The question is at which biaxial strain in the (0001) plane the volume per atom of Si3Ge3N8 (R-3m) reaches 9.53 Å³, within 0.01 Å³. We answer it with PBE calculations in GPAW 26.7.0. We can only run the calculation at a fixed set of settings, namely 0, +0.5, +1 and +1.5 %.

The first run, at 0 %, gives 9.36 Å³. The current value is too low. It is known that stretching a crystal usually gives it more volume. Following that, the next setting is +0.5 %, with a result of 9.44 Å³. A linear estimate from the last two points puts the target near +1.06 %. So we go to +1 %, the closest available setting, and get 9.53 Å³. Since this is within the tolerance of the target value, there is no need for another run.